We determine, through calculations with SevenNet-l3i5 in SevenNet, the pressure at which the mean nearest-neighbour distance of Si3Ge (P3m1) equals 2.3845 Å within 0.0030 Å. Because the runs could be performed only at 0, 2, 4 and 8 GPa, the search for the wanted value is restricted to these settings.

We begin at 2 GPa, which yields 2.3675 Å.
The value so far was too low. Because pressure usually brings the atoms closer together, the next run used 0 GPa, which gave 2.3862 Å.
The value is therefore acceptable, and the search concludes after two runs in total.